The search concerns 13 crystals that contain oxygen, and the goal is a band gap of 4.72 eV, within 0.10 eV. With G0W0@PBE in VASP, the candidates are calculated one at a time. The structures used here are those obtained from a preceding relaxation with PBE. As a guide, the known mean atomic mass of each candidate is collected in the table that follows.

| candidate | mean atomic mass (u) |
|---|---|
| InCuO2 (R-3m) | 52.6 |
| MgZnGe2O6 (R3) | 33.1 |
| Sc2SeO2 (I4/mmm) | 40.2 |
| SiO2 (P3_121) | 20.0 |
| Ti2GePbO6 (I4mm) | 47.2 |
| SrCaSnPbO6 (Cm) | 55.0 |
| NaLiTa2O4 (P-3m1) | 57.0 |
| YTaO4 (P-4m2) | 55.6 |
| YBi2ClO4 (P4/mmm) | 75.8 |
| YCuO2 (P6_3/mmc) | 46.1 |
| Ba2ZrTiO6 (P4mm) | 51.0 |
| LaNbO4 (P-4m2) | 49.3 |
| ScBiTeO2 (I4mm) | 82.7 |

Among crystals that contain oxygen, a higher mean atomic mass has mostly gone together with a smaller band gap in earlier results, and the search makes use of this.

The first candidate is LaNbO4, whose band gap comes out at 2.35 eV.

Since the value falls short of the target, the search moves to MgZnGe2O6, whose mean atomic mass of 33.1 u is lower. Its result is 4.67 eV.

Here the target of 4.72 eV is met, and the crystal in question has been found after two runs.